The search covers 11 crystals that contain sulfur, and ends when a candidate with a shear modulus of 16.71 GPa, within 0.90 GPa, is found. Each SevenNet-0 calculation is done in SevenNet. The candidates and their formation energy, taken from earlier calculations, are shown below.

```
candidate	formation energy (eV/atom)
K2Al2SO3 (R-3m)	-2.2364
AlGa3S6 (Cm)	-0.7003
Al2Tl2SO3 (R-3m)	-1.8321
Ca2MgSO6 (Fm-3m)	-2.1197
Hf2Te2SeS (C2/m)	-1.1262
Zn2Be2SeS3 (P3m1)	-0.8407
SnPb2SeS2 (Cm)	-0.5054
MnBiS2Cl (C2/m)	-0.6625
CdHgTeS (R3m)	-0.3418
Mg2ZnCd3S6 (P2/m)	-0.7814
Ta4S5O5 (P-1)	-1.6626
```

Among crystals that contain sulfur, a higher formation energy has mostly gone with a lower shear modulus in earlier results. The search uses this to pick the next candidate. The first calculation, for Ca2MgSO6, gives a shear modulus of 74.40 GPa. This is too high, so a crystal with a higher formation energy is tried next: CdHgTeS, whose formation energy is -0.3418 eV/atom. It gives 9.16 GPa. A linear estimate from the last two results points to a formation energy of roughly -0.5476 eV/atom. The closest remaining candidate is SnPb2SeS2, at -0.5054 eV/atom, which gives 12.12 GPa. Drawing a straight line through the two latest results gives a formation energy of about -0.7591 eV/atom. Mg2ZnCd3S6, with -0.7814 eV/atom, is the nearest of those remaining and gives 22.95 GPa. A straight line through the last two results puts the target at a formation energy of about -0.6224 eV/atom. Of the candidates left, MnBiS2Cl comes nearest (-0.6625 eV/atom), and it gives 16.36 GPa. With this result the crystal sought has been found, and the search ends.